**Controlling the volume per atom of TiVO4 (Pnc2) by biaxial strain in the (100) plane**

The question is at which biaxial strain in the (100) plane the volume per atom of TiVO4 (Pnc2) reaches 9.45 Å³, within 0.02 Å³. Calculations with PBEsol in VASP 6.6.1 answer it. Calculations are available only at -3.6, -2.4, -1.2 and 0 %, so the answer must be chosen from these settings.

The search begins at 0 % with a value of 9.86 Å³. Because stretching a crystal usually gives it more volume, a value that is too high calls for a move to -2.4 %. That setting gives 9.59 Å³. From a linear estimate based on the last two runs, the target should lie near -3.6 %. The run at -3.6 %, the nearest available setting, gives 9.45 Å³. The target of 9.45 Å³ is thereby reached within the tolerance, after three runs in total.